For AlAs (zinc blende), we search for the pressure that brings the lattice thermal conductivity at 300 K to 73.49 W/(m K). A result within 0.09 W/(m K) counts as a match. The method is PBEsol, and the program is VASP. The runs are limited to 0, 0.5, 1, 1.5 and 2 GPa.

We begin with a run at 1.5 GPa. It gives 74.60 W/(m K).

The result is too high. One run is not enough to show the direction. So we also run at 2 GPa, which gives 75.25 W/(m K).

We draw a straight line through the last two results. It meets the target at about 0.65 GPa. So we run at 0.5 GPa, the closest available setting, and get 74.09 W/(m K).

A straight line through the last two runs reaches the target at about -0.28 GPa. The nearest setting we can use is 0 GPa. It gives 73.49 W/(m K).

This result is within the tolerance. The search took four runs in total.

The next table shows every run in the order it was done.

| pressure (GPa) | lattice thermal conductivity at 300 K (W/(m K)) |
|---|---|
| 1.5 | 74.60 |
| 2 | 75.25 |
| 0.5 | 74.09 |
| 0 | 73.49 |